### Which biaxial strain in the (100) plane sets the density of GaCuS2 (I-42d) to a given value

For GaCuS2 (I-42d), I searched for the biaxial strain in the (100) plane that gives a density of 4.392 g/cm³ within 0.009 g/cm³, using r2SCAN in VASP 6.6.1. Only -1.2, 0, +1.2 and +2.4 % can be run, and nothing in between.

Starting at 0 % gives 4.408 g/cm³.

The value so far is too high. Since stretching a crystal usually lowers its density, the next setting to try is +2.4 %, which gives 4.326 g/cm³.

The target lies between the results at 0 % and +2.4 %, so next is +1.2 %: 4.365 g/cm³.

Between 0 % and +1.2 % there is no other available setting, and the target, 4.392 g/cm³, lies between their results without either one being within the tolerance. 0 % comes closest with 4.408 g/cm³. Interpolating linearly gives roughly +0.4 % for the target.